In this exercise we ask at which shear strain between [1-100] and [11-20] the mean nearest-neighbour distance of Cr2AlC (P6_3/mmc) reaches 2.1040 Å, within 0.0006 Å. We answer the question with PBEsol calculations in VASP. Only 0, +1.12, +2.25 and +3.38 % are available as settings for the runs, and any answer must be chosen from among them.

As a starting point we take 0 %, and the result is 2.1165 Å. Since the first run already sat at an end of the range and came out too high, the search can only move the other way. +2.25 % gives 2.1083 Å. Fitting a straight line through the last two runs, we expect the target at about +3.4 %, so the next run is at +3.38 %, the nearest possible setting. It gives 2.1042 Å. Since the value now falls within the tolerance, no further runs are needed, and the search finishes after three runs.